Looking through crystals that contain aluminium for a given longitudinal speed of sound

I used PET-MAD-S 1.6 in UPET to find which of 9 crystals that contain aluminium reaches a longitudinal speed of sound of 5.84 km/s. The tolerance was 0.10 km/s, and each run covered one candidate.

For all candidates, the mean atomic mass is known beforehand:

| candidate | structure | mean atomic mass (u) |
|---|---|---|
| Y6AlInN8 | C2/m | 49.2 |
| Al2Ga2Bi2SbP | C2 | 95.5 |
| Al5Sb2AsN2 | C2 | 48.1 |
| AlCuSeS | P-4 | 50.4 |
| AlGa3Sb2As2 | Amm2 | 78.7 |
| InAlN2 | P4/mmm | 42.5 |
| Ta4Al3 | P6/mmm | 115.0 |
| Sc3AlN4 | Pm-3m | 27.2 |
| Al2BAs2P | I-4m2 | 40.9 |

Earlier results for crystals that contain aluminium show that those with a higher mean atomic mass mostly have a lower longitudinal speed of sound. I used that to choose among the candidates. I started with AlCuSeS, which gives 5.25 km/s. The result is below the target. I moved to a crystal with a lower mean atomic mass, Al2BAs2P with 40.9 u. It comes out at 6.74 km/s. A straight line through the last two results puts the target at a mean atomic mass of about 46.6 u. Al5Sb2AsN2 comes nearest among those left, at 48.1 u. It gives 5.90 km/s. That settles it, after three runs in total.